We screen 13 crystals of space group R3m for a minimum direct gap of 1.75 eV, with a tolerance of 0.10 eV. Each calculation uses r2SCAN in VASP and treats a single candidate. Structural relaxation preceded these calculations and used PBEsol.

We list the candidates together with their known mean atomic masses.

```
candidate   mean atomic mass (u)
Sc2ZnO4                       31
AlBAs2                        47
AlBiO3                        57
MgPbSeS                       86
Pb4Te2SeS                    149
YSc3InN5                      41
Al8SbAs2P5                    40
Al5AsP4                       33
MgCd3Te2S2                    85
AlGa4P5                       46
Cd3Hg2SeS4                    95
Ti3GeO8                       29
Ga4AsP3                       56
```

In earlier results for crystals of space group R3m, a higher mean atomic mass usually accompanies a smaller minimum direct gap. Candidates are chosen with this in mind.

The first candidate is MgCd3Te2S2. Its minimum direct gap comes out as 0.56 eV.

The value lies below the target, so we move to a lower mean atomic mass. AlBAs2 has 47 u and gives 0.82 eV.

Since the value is below the target, we try Ti3GeO8, with a lower mean atomic mass of 29 u. This gives 3.97 eV.

By a linear estimate, the target corresponds to a mean atomic mass of about 42 u. YSc3InN5, at 41 u, is the nearest remaining choice. It yields 1.69 eV.

With this result inside the tolerance, the search identifies this crystal and stops.